A screen of crystals with the rock-salt structure by volume per atom

Among 9 crystals with the rock-salt structure, the search looks for one with a volume per atom of 20.86 Å³ (within 0.60 Å³). Each candidate is calculated separately with PBE+D3(BJ) in CP2K.

Below, the candidates are listed with their mean atomic mass, which did not need to be calculated for the search.

```
candidate	mean atomic mass (u)
MgSe	51.6
BiSb	165.4
CaSi	34.1
BP	20.9
CsF	76.0
AgI	117.4
MgS	28.2
NaF	21.0
LiI	66.9
```

Among crystals with the rock-salt structure, earlier results suggest that a higher mean atomic mass mostly goes with a larger volume per atom. The search uses this to choose the next candidate. The first candidate is MgS, and its volume per atom comes out as 17.56 Å³. Too low, so the next choice is MgSe, whose mean atomic mass is higher (51.6 u). The result is 20.54 Å³. With this result the search is complete. It took two runs in total.